For CsGaS2 (C2/c) I wanted the thickness of a film with (001) faces at which the mean nearest-neighbour distance reaches 2.581 Å, within 0.002 Å. I searched for it with PBE calculations in GPAW 26.7.0. Runs can be done at 8.3, 11, 13.8 and 16.6 Å and at no other setting.

The search began at 11 Å, with a result of 2.601 Å. The result lies above the target, but one run says nothing about the direction, so I added a run at 8.3 Å. That gave 2.580 Å. Since this lies within the tolerance, no further runs were needed. The search took two runs in total.